To identify a crystal with a density of 12.6 g/cm³ (tolerance 0.3 g/cm³) among 8 crystals that contain ruthenium, PBE calculations were run in the unnamed code for one candidate at a time.

The table below lists the mean atomic mass, known in advance for each candidate.

```
candidate       structure  mean atomic mass (u)
RuSi              WC type                  64.6
Ru2C               P6/mmm                  71.4
Ru3Bi          Cu3Au type                 128.0
Co8CuPd3Rh3Ru          P1                  79.0
Ir2Ru               P-3m1                 161.8
Ru3B2               P-6m2                  65.0
KRu               WC type                  70.1
KRu                  R-3m                  70.1
```

Among crystals that contain ruthenium, earlier results showed that the density was mostly higher where the mean atomic mass was higher, and candidates were chosen accordingly.

A first calculation for Ru2C yielded a density of 8.4 g/cm³.

The value was below the target. A crystal with a higher mean atomic mass, Ru3Bi at 128.0 u, was calculated next and yielded 13.0 g/cm³.

The next candidate, Co8CuPd3Rh3Ru, was chosen for its lower mean atomic mass of 79.0 u, because the previous value was too high. It gave 10.3 g/cm³.

No further candidate was calculated. Taken together, the results and the search rule indicated mean atomic mass between 79.0 u and 128.0 u for the wanted crystal, yet no untried candidate had a value there. Of all the results, that of Ru3Bi came closest, with 13.0 g/cm³.